I have 10 crystals that contain aluminium to choose from and want one with a minimum direct gap of 1.31 eV, within 0.10 eV. The minimum direct gap is calculated with PBEsol in VASP, candidate by candidate. For each candidate, the mean nearest-neighbour distance is known from earlier calculations and is given here.

| candidate | mean nearest-neighbour distance (Å) |
|---|---|
| Al6SbAs5 (P31m) | 2.4756 |
| AlGa2InAs4 (I-42m) | 2.4776 |
| Cs2Al2Br3Cl3 (Fmm2) | 2.7164 |
| AlP (P4_2/mnm) | 2.3529 |
| Sc5AlInN7 (Cm) | 2.1778 |
| AlGa3Ag4Te8 (C2) | 2.6609 |
| AlN (P6_3/mmc) | 1.9062 |
| Sc5Al2InN8 (I-4m2) | 1.9952 |
| BaHfAl2O6 (Imm2) | 1.9826 |
| YSc2AlO6 (R-3) | 1.9928 |

For crystals that contain aluminium, earlier results suggest that the minimum direct gap is mostly smaller where the mean nearest-neighbour distance is larger. I let this guide the search.

1. I begin the search with AlGa3Ag4Te8 and obtain a minimum direct gap of 0.42 eV.
2. The result lies below the target. Next I take Al6SbAs5, with a smaller mean nearest-neighbour distance of 2.4756 Å, and obtain 1.30 eV.

With this crystal I have found the one with 1.31 eV, after two runs in all.